Which strain along [001] under uniaxial stress brings the minimum direct gap of ZrHfO4 (I4_1/a) to 3.97 eV, within 0.02 eV, was established by successive WC calculations with SIESTA. The atomic positions and cell shapes had been optimized beforehand with PBEsol. Calculations are available only at -2.4, -1.2, 0, +1.2 and +2.4 %, so the search is confined to these settings.

A first run at 0 % produces 4.20 eV. The value is too high, but the direction of the required change is not yet known. A calculation at +1.2 % gives 4.27 eV. Reversing direction, the calculation at -1.2 % gives 4.14 eV. Since the change was in the right direction but too small, a run at -2.4 % follows, which gives 3.98 eV. That result falls within the tolerance, which brought the search to an end.